The aim is a gap between filled and empty levels of 0.02 eV for HfGeO4 (Cmmm), within 0.08 eV. The share of O replaced by N required is searched for with PBE in Quantum ESPRESSO. Calculations are available for 0, 3.12, 6.25 and 12.5 % only.

The first calculation, at 0 %, results in 1.57 eV. The first run was made at the extreme setting and gave a value that is too high, so only settings on one side remain. The next run, at 3.12 %, gives 0.74 eV. From the last two runs, a straight line suggests about 5.8 %. The closest setting available is 6.25 %, which yields 0.70 eV. The last step went the right way but not far enough, so 12.5 %, further on, is tried next. It gives 0.00 eV. The target of 0.02 eV is met within the tolerance, and the search is stopped. For exactly 0.02 eV, interpolation between the runs suggests a setting of about 12.32 %.

Each run described above is listed in the table, in order of execution.

| share replaced (%) | gap between filled and empty levels (eV) |
|---|---|
| 0 | 1.57 |
| 3.12 | 0.74 |
| 6.25 | 0.70 |
| 12.5 | 0.00 |